The longitudinal speed of sound of crystals of space group Cm that contain antimony and the selection of a candidate

This section seeks, among 11 crystals of space group Cm that contain antimony, one whose longitudinal speed of sound is 3.65 km/s within 0.09 km/s. Each candidate is calculated in turn with SevenNet-0 in SevenNet 0.13.0. Already known for all candidates, the mean atomic mass is collected in the table below.

| candidate | mean atomic mass (u) |
|---|---|
| In3SbAs2 | 103 |
| Al2Ga3Sb4As | 83 |
| Ga6SbAsP4 | 62 |
| Al12SbAs2P9 | 36 |
| GaIn4Sb3As2 | 104 |
| Ga4InSb4P | 91 |
| AlIn5Sb6 | 111 |
| Nb3SbO10 | 40 |
| In3SbAsP | 95 |
| CuAgSi4Sb6 | 85 |
| Al6SbAs4P | 51 |

As earlier results for crystals of space group Cm that contain antimony show, those with a higher mean atomic mass tend to have a lower longitudinal speed of sound, which serves as a guide in choosing candidates.

A first calculation for AlIn5Sb6 yields 3.29 km/s. Too low a result points to a lower mean atomic mass, and In3SbAs2, at 103 u, is calculated next, yielding 3.29 km/s. To bring the value up, the next candidate is In3SbAsP, whose mean atomic mass is lower at 95 u. The result is 3.46 km/s. According to a linear estimate from the last two results, the target lies at a mean atomic mass of about 86 u. Among those left, CuAgSi4Sb6 is nearest (85 u) and gives 3.62 km/s. This crystal is therefore the one that was sought.